### A search among crystals of three elements for a given elastic constant C44

We look for a crystal among 9 crystals of three elements whose elastic constant C44 is 173.1 GPa, to within 3.0 GPa. Each candidate is calculated in turn with SevenNet-0, using SevenNet. Earlier calculations provide the volume per atom for every candidate, as summarised below.

```
candidate,structure,volume per atom (Å³)
MgAg4Sn,F-43m,20.5
ZnSiSb2,P3m1,28.5
Co2CuAg,P-6m2,13.2
ErVC2,R-3m,11.8
Mg4TeSe3,P3m1,28.7
In2SbP,P4/mmm,25.0
Hf3AlC,Pm-3m,18.1
Ti6C5N,P-3m1,10.1
Al2TeS2,I4_1md,26.5
```

In earlier results for crystals of three elements, crystals with a larger volume per atom were mostly found to have a lower elastic constant C44. This is taken into account when selecting the next candidate.

The search begins with Al2TeS2. Its calculated elastic constant C44 is 16.3 GPa.

The result lies below the target. We therefore move to a smaller volume per atom and calculate Ti6C5N (10.1 Å³), which yields 174.0 GPa.

This is the crystal that was looked for, so the search ends here.